Among 11 lithium vacancies, the search looks for a defect formation energy of 4.91 eV, within 0.10 eV. Each candidate is calculated in turn with PBE in VASP.

The table lists the outward shift of the neighbours of every candidate, taken from earlier calculations.

```
candidate,crystal structure,defect,mean outward shift of neighbours (Å)
LiGa4Ru,P4/mmm,"Li vacancy, cell of 23 atoms",-0.06
LiYAlSi2,Imm2,"Li vacancy, cell of 34 atoms",-0.01
Li3As,P6/mmm,"Li vacancy (2-fold site), cell of 31 atoms",-0.04
LiAlAg2,Heusler,"Li vacancy, cell of 31 atoms",-0.07
Li2TaNbO6,Amm2,"Li vacancy, cell of 29 atoms",0.16
LiSbTe2,R-3m,"Li vacancy, −1% biaxial strain in the (0001) plane, cell of 27 atoms",0.02
Li2LaAl,Heusler,"Li vacancy, cell of 31 atoms",-0.06
Li6BrClO2,P4/mmm,"Li vacancy (2-fold site), cell of 29 atoms",0.12
LiHg,CsCl type,"Li vacancy, cell of 31 atoms",-0.07
LiH2N,I-4,"Li vacancy (14-fold site), cell of 31 atoms",-0.11
NaLiTa2O6,R3,"Li vacancy, cell of 39 atoms",0.12
```

Earlier results show a pattern for lithium vacancies. Those with a larger outward shift of the neighbours mostly also have a higher defect formation energy, which guides the next pick. For the Li vacancy in Li3As, the first candidate, the result is 1.23 eV. Too low. Next comes the Li vacancy in Li6BrClO2, with a larger outward shift of the neighbours of 0.12 Å, giving 3.65 eV. Below the target. A larger outward shift of the neighbours is tried with the Li vacancy in Li2TaNbO6 (0.16 Å), which gives 4.85 eV. The match to 4.91 eV identifies this crystal as the one sought. Three runs were made in all.